### Among crystals of space group Amm2, a crystal with a given maximum atomic spin moment

Here 13 crystals of space group Amm2 are searched for a maximum atomic spin moment of 0.9 μB, within 0.1 μB, with one candidate at a time calculated by PBE in VASP 6.6.1.

Values of the density of states near the Fermi level for all candidates are available from earlier calculations and appear below.

\begin{tabular}{lr}
\hline
candidate & DOS within 0.2 eV of the Fermi level (states/eV per atom) \\
\hline
Mn3Ni3Ge2 & 0.93 \\
Co7Ru & 1.09 \\
Co3PtSi2Ge2 & 0.63 \\
Mn5NiGeSn & 0.85 \\
Fe3CoNiPd & 0.87 \\
FeCo & 0.88 \\
Fe2CoNiPd2 & 0.80 \\
TaVS5 & 0.62 \\
Mn3Co3Ge2 & 1.12 \\
Mn3Co3Sn2 & 1.06 \\
VWO5 & 0.31 \\
Be3CuO4 & 0.31 \\
Ti2Nb3C2N3 & 0.60 \\
\hline
\end{tabular}

Earlier results for crystals of space group Amm2 show that those with a higher density of states near the Fermi level mostly have a larger maximum atomic spin moment, which guides the choice among these candidates. The search starts with Co7Ru, which gives 1.7 μB. That is too high, so a crystal with a lower density of states near the Fermi level comes next: FeCo, whose density of states near the Fermi level is 0.88 states/eV per atom. It gives 2.7 μB. Against expectation, FeCo led away from the target, so factors besides the density of states near the Fermi level matter. The search continues nonetheless. Since the result is too high, the next candidate has a lower density of states near the Fermi level. This is VWO5, at 0.31 states/eV per atom, and it gives 0.8 μB. The crystal thus meets the target within the tolerance, and the search ended.